Among 11 crystals that contain zinc, which has a minimum direct gap of 1.11 eV, within 0.09 eV? To find out, we calculated the minimum direct gap of one candidate at a time with revPBE+D3 in GPAW. The crystal structures used here had been relaxed beforehand with PBE.

We list below the mean atomic mass of all candidates, which is known beforehand.

```
candidate    structure  mean atomic mass (u)
ZnS        zinc blende                    49
Mg3ZnO4           Cmmm                    25
ZnCd2SeS2         P3m1                    72
ZnSnH6            Imma                    24
Mg3ZnO4           C2/m                    25
ZnCdSe2            R3m                    84
Mg3ZnO4         P4/mmm                    25
Mg3ZnO4          Pm-3m                    25
MgZn2O3           P3m1                    34
MgZnSe2           P3m1                    62
ZnGeH6            Imma                    18
```

Earlier results for crystals that contain zinc show that those with a higher mean atomic mass mostly have a smaller minimum direct gap. We use this to guide the choice of candidates.

A first calculation for Mg3ZnO4 (Cmmm) gives 3.30 eV. The value lies above the target. A crystal with a higher mean atomic mass is therefore next: ZnCd2SeS2, whose mean atomic mass is 72 u. It gives 1.15 eV. That matches the target of 1.11 eV, so this is the crystal sought, found after two runs.